# Mean nearest-neighbour distance screening of crystals that contain germanium against a target value

This section searches 12 crystals that contain germanium for one with a mean nearest-neighbour distance of 1.87 Å within 0.04 Å. Each candidate's mean nearest-neighbour distance is calculated in turn with PBE, using CP2K 2026.2.

The candidates, with their previously known mean atomic masses, are these:

```
candidate	structure	mean atomic mass (u)
Si2Ge2SnC	Cm	55.36
Ge5Sn	C2/m	80.31
GeSnO4	P2	42.56
WGeO5	Pmma	48.07
ZrHfTi2Si4Ge4	C2	64.03
Ni3IrSi2Ge2	I4mm	71.22
GeAs3	Im-3m	74.35
ScGaGeS4	I-4m2	45.08
ZrGe2O6	C222	36.94
Ti3GeO8	C2	28.69
V2GeSnH2	Pmm2	49.21
GeSb2Te3Se	Imm2	111.13
```

In earlier work on crystals that contain germanium, those with a higher mean atomic mass were mostly found to have a larger mean nearest-neighbour distance. Candidates are picked with this in mind.

Ge5Sn is taken first, and its mean nearest-neighbour distance is 2.52 Å.

With the value above the target, a candidate with a lower mean atomic mass is needed, and ScGaGeS4 (45.08 u) gives 2.53 Å.

Contrary to expectation, ScGaGeS4 takes the value further from the target, which shows that the mean atomic mass does not determine everything. The search goes on. Since the result is above the target, Ti3GeO8 is chosen next for its lower mean atomic mass of 28.69 u. Its result is 1.79 Å.

Drawing a straight line through the two latest results gives a mean atomic mass of about 30.46 u. ZrGe2O6, with 36.94 u, is the nearest of those remaining and gives 1.78 Å.

ZrGe2O6 does not follow the expected trend: its result is further from the target. The mean atomic mass alone is therefore not a reliable guide, and the search carries on. With the value below the target, a candidate with a higher mean atomic mass is needed, and GeSnO4 (42.56 u) gives 1.83 Å.

The result is within tolerance of the target, which identifies this as the crystal sought.